For ScS (rock salt), the shear modulus depends on the pressure. The search seeks a shear modulus of 64.7 GPa, within 0.5 GPa. The calculations use UPET 0.3.1 with PET-OMAD-S. Calculations are available only at 0, 2.5, 5 and 7.5 GPa.

A first calculation at 0 GPa yields 58.3 GPa.

A result that is too low at an extreme setting leaves settings on one side only. The search therefore continued with 2.5 GPa. This run gave 61.2 GPa.

By a linear estimate, the target lies at about 5.5 GPa. The run is made at 5 GPa, the nearest possible setting. It yields 64.8 GPa.

The value is within the tolerance of the target, so the search stopped.